Sought: which of 13 indium-doped crystals has a substitution energy of 3.29 eV, within 0.20 eV. The substitution energy is calculated with SevenNet-0+D3(BJ) in SevenNet, one candidate at a time. Earlier calculations give the following values of change in volume per atom for the candidates.

| candidate | crystal structure | defect | change in volume (%) |
|---|---|---|---|
| MoSe2 | P6_3/mmc | In-doped, cell of 24 atoms | 2.4 |
| ZnCd3Se4 | P-43m | In-doped, cell of 32 atoms | 1.4 |
| ScNbSi2O8 | I-4m2 | In-doped, cell of 36 atoms | 4.9 |
| Zn5CdTe5S | P3m1 | In-doped, cell of 48 atoms | 0.2 |
| SiGe4Sn | P3m1 | In-doped, cell of 36 atoms | 1.4 |
| Al5GaAs6 | P3m1 | In-doped, cell of 36 atoms | 1.2 |
| TiGeO4 | Cmmm | In-doped, cell of 24 atoms | 5.1 |
| Si2GeN4 | Cc | In-doped, cell of 28 atoms | 3.7 |
| ZrSnS4 | P3m1 | In-doped, cell of 24 atoms | 0.9 |
| Zn2HgSn3P6 | P-4m2 | In-doped, cell of 24 atoms | 0.2 |
| CdHgSeS | R3m | In-doped, −1.5% biaxial strain in the (0001) plane, cell of 28 atoms | 0.0 |
| Si3Ge3N8 | Cc | In-doped, cell of 28 atoms | 4.1 |
| TiO2 | I4_1/amd | In-doped, +2.4% biaxial strain in the (001) plane, cell of 24 atoms | 4.5 |

Earlier results for indium-doped crystals show that those with a larger change in volume per atom mostly have a higher substitution energy. This was used to guide the choice. In-doped ScNbSi2O8 is calculated first. Its substitution energy comes out as 6.89 eV. The value lies above the target. A smaller change in volume per atom is therefore sought, and In-doped MoSe2, at 2.4 %, gives 2.80 eV. Since the last value falls short of the target, a candidate with a larger change in volume per atom is chosen. In-doped Si3Ge3N8 (4.1 %) gives 2.83 eV. The result is too low, so a crystal with a larger change in volume per atom is taken next: In-doped TiO2, with 4.5 %. It gives 5.21 eV. The search is closed with no result. The results and the guiding rule place the change in volume per atom of the wanted crystal between 4.1 % and 4.5 %. None of the candidates not yet tried has a change in volume per atom in that range. The closest was In-doped Si3Ge3N8, with 2.83 eV.